# Choosing a crystal with a set band gap from a group of crystals that contain potassium

Among 10 crystals that contain potassium, the aim was to find one with a band gap of 3.8 eV, within 0.3 eV. Each candidate was calculated separately with GLLB-SC in GPAW 26.7.0. All crystals had first been relaxed with PBE, and these structures were then used for the calculations.

The known mean atomic mass of the candidates is listed in the next table.

| candidate | structure | mean atomic mass (u) |
|---|---|---|
| K2SnBr6 | Fm-3m | 75.15 |
| KCdCO3F | P-6m2 | 32.93 |
| KClO4 | F-43m | 23.09 |
| K2TaNbO6 | Fm-3m | 44.80 |
| KBiS2 | R-3m | 78.05 |
| K2PdCl6 | Fm-3m | 44.15 |
| KScSn2O6 | Pmm2 | 41.75 |
| KIO4 | I4_1/a | 38.33 |
| KF | rock salt | 29.05 |
| KNbO3 | Amm2 | 36.00 |

Earlier results for crystals that contain potassium showed that those with a higher mean atomic mass mostly had a smaller band gap, and this was used to guide the choice of candidates. The first candidate was KClO4, with a calculated band gap of 9.5 eV. Since the result was above the target, I moved to a higher mean atomic mass and took K2TaNbO6 (44.80 u). This gave 3.9 eV. Since this was close enough to 3.8 eV, this crystal was the one looked for and the search ended after two runs.